Tuning the formation energy of TaSi2 (P6_222) by share of Si replaced by Ge

It is to be determined at which share of Si replaced by Ge the formation energy of TaSi2 (P6_222) reaches -0.58 eV/atom, within 0.01 eV/atom. This is answered by calculations with PBEsol in VASP 6.6.1. Runs are restricted to the settings 0, 16.7, 66.7, 83.3 and 100 %.

Starting at 100 %, the first result is -0.31 eV/atom. The first run was made at the extreme setting of the range, and the value obtained there was too high. Only settings on one side remain, so 66.7 % is run next. It gives -0.38 eV/atom. Moving on in the same direction, a run at 16.7 % is made, giving -0.52 eV/atom. The direction of the last step was correct, but its size was too small. A further step to 0 % gives -0.58 eV/atom. With this result inside the tolerance, the search is complete after four runs.